Which of 11 films with (110) faces has an ionisation energy of 4.774 eV, within 0.100 eV? The ionisation energy is calculated for one candidate at a time with LDA in VASP 6.6.1. The table lists the mean nearest-neighbour distance of every candidate, taken from earlier calculations.

```
candidate	crystal structure	film	mean nearest-neighbour distance (Å)
InSb(110)	zinc blende	9.1 Å	2.7880
Mg2Ge(110)	antifluorite	9.0 Å	2.6920
SiO2(110)	C222_1	4.3 Å	1.6241
IrSbS(110)	Pmn2_1	12.1 Å	2.3967
HfSiO4(110)	I4_1/amd	6.9 Å	1.7123
GaCuSe2(110)	I-42d	5.9 Å	2.3366
InAlN2(110)	I-42d	4.9 Å	1.8751
RbBr(110)	CsCl type	5.6 Å	3.3789
BN(110)	zinc blende	16.7 Å	1.5290
Sc2Si2O7(110)	C2/m	15.1 Å	1.7022
ZnSe(110)	zinc blende	11.8 Å	2.3812
```

The choice follows a trend seen in earlier results for films with (110) faces: where the mean nearest-neighbour distance is larger, the ionisation energy is mostly lower.

Run 1 is Sc2Si2O7(110). Its ionisation energy is 7.514 eV. The result exceeds the target. Next is a crystal with a larger mean nearest-neighbour distance, InSb(110) (2.7880 Å), which gives 4.742 eV. This is the crystal sought, and the search ends.